At which biaxial strain in the (11-20) plane does the strain normal to the plane of Na3Sb (P6_3/mmc) come to -1.7 %, within 0.2 %? This was determined from SevenNet-l3i5 calculations performed in SevenNet 0.13.0. Runs are available at -2.4, -1.2, +1.2 and +2.4 % and at no other settings.

We began at -1.2 %, which yielded 0.8 %. The value obtained so far was too high. Since a crystal that is stretched in a plane usually gets thinner across it, the next run used +2.4 %, which gave -1.8 %. With this value inside the tolerance, the search was concluded. Interpolating between the runs, exactly -1.7 % would be reached at about +2.26 %.